Using VASP with PBE, candidates among 14 crystals of space group C2 are calculated one by one until one has an effective electron mass of 0.93 mₑ, within 0.04 mₑ. From previous calculations, the band gap of each candidate is listed below.

| candidate | band gap (eV) |
|---|---|
| Al2B3As5 | 0.99 |
| SiO2 | 5.64 |
| Al3B5N8 | 2.94 |
| HfSi2SnO8 | 3.38 |
| Lu2TaNbO8 | 3.63 |
| YScAl2In2N6 | 1.53 |
| AlInHgSe2O2 | 0.83 |
| LaYSi2O7 | 4.77 |
| GaAgSeS | 0.54 |
| TiWBi2O8 | 2.14 |
| Li6TaNbO16 | 2.33 |
| Si2SnS6 | 1.45 |
| AlInTeS | 0.54 |
| Hf2GeO6 | 4.34 |

Choice of candidate uses a trend from earlier results: among crystals of space group C2, those with a larger band gap mostly have a larger effective electron mass.

First candidate: Si2SnS6, with an effective electron mass of 0.50 mₑ. The result is below target. Next comes Li6TaNbO16, whose band gap is larger at 2.33 eV, and it gives 0.94 mₑ. It meets the target of 0.93 mₑ. This is the crystal sought.